We search 14 crystals that contain sulfur for one with a band gap of 0.525 eV, allowing 0.080 eV either way. Each candidate is calculated on its own, with LDA in VASP. We already have the mean atomic mass for all candidates, as listed here:

| candidate | mean atomic mass (u) |
|---|---|
| Zn2AlAgS4 (I-42m) | 49 |
| HfS2 (P4_2/nmc) | 81 |
| LuS (rock salt) | 104 |
| ZnCdHgS3 (Imm2) | 79 |
| NaLi3S2 (Fd-3m) | 18 |
| GeSeS (Cc) | 61 |
| Zr2TeSeS2 (P3m1) | 76 |
| Re2SeS3 (Cm) | 91 |
| YMo6S8 (R-3) | 61 |
| NaYS2 (R-3m) | 44 |
| HfS (WC type) | 105 |
| FeHS2 (Pnnm) | 30 |
| Ag3SbS3 (R3c) | 77 |
| Cd4SnSeS4 (I-4m2) | 78 |

To choose well, we use what earlier results show for crystals that contain sulfur, namely that a higher mean atomic mass mostly comes with a smaller band gap. Our first candidate, NaLi3S2, gives 3.191 eV. We are above the target, which points to a higher mean atomic mass. The next candidate is Re2SeS3, with a mean atomic mass of 91 u, and it gives 0.000 eV. A straight line through the last two results puts the target at a mean atomic mass of about 79 u. Of the crystals left, ZnCdHgS3 comes nearest, with 79 u, and it gives 0.565 eV. This crystal meets the target of 0.525 eV, so no more candidates need to be checked. In total the search took three runs.